Crystals of space group Im-3: search by maximum atomic spin moment

This search goes through 9 crystals of space group Im-3 until one reaches a maximum atomic spin moment of 3.83 μB within 0.10 μB. Calculations use PBE+U in VASP, one candidate at a time.

Known values of volume per atom from earlier calculations are collected here for all candidates.

```
candidate,volume per atom (Å³)
CaMn4Cr3O12,10.5
GdFe4Sb12,22.7
Gd12Mn6Sn,25.8
EuCu4P12,16.2
GdFe4P12,13.9
GdRe4P12,16.4
GdFe4As12,17.1
YMn4Pd3O12,10.7
EuRu4Sb12,24.4
```

The choice of candidate follows a trend seen in earlier results for crystals of space group Im-3: a larger volume per atom mostly comes with a larger maximum atomic spin moment.

For GdFe4As12, the first candidate, the calculated maximum atomic spin moment is 6.92 μB. Since the value is too high, we choose CaMn4Cr3O12, whose volume per atom is smaller at 10.5 Å³. The result is 3.83 μB. The search therefore ends here, with this crystal as the one sought.